The question here is which biaxial strain in the (001) plane brings the band gap of CaZnO2 (P-4m2) to 0.968 eV within 0.030 eV, and we address it with PBEsol in the unnamed plane-wave code. Only the settings -1.5, -0.75, 0, +0.75 and +1.5 % were available for the calculations, and any answer must be drawn from them.

Starting at 0 %, the calculation returns 1.251 eV. This is too high, and a single run does not show which way to go, so a second run is made at −0.75 %. It gives 1.374 eV. Drawing a straight line through the last two results places the target near +1.73 %. The run at +1.5 %, the nearest possible setting, gives 0.965 eV. This meets the target of 0.968 eV within the tolerance, and the search stops.